For TaVO5 (Pm), I searched for the pressure that sets its density to 6.068 g/cm³, within 0.010 g/cm³, using r2SCAN in VASP. I could only run the calculations at 0, 1.5, 3 and 4.5 GPa, so the answer has to come from those settings.

I began with 0 GPa, which gives 5.972 g/cm³.

So far the value was too low. It is well established that pressure raises the density, so the next setting to try was 1.5 GPa, and it gave 6.075 g/cm³.

That is close enough to the target of 6.068 g/cm³, so the search ends after two runs.

An interpolation between the runs suggests that exactly 6.068 g/cm³ is reached near 1.40 GPa.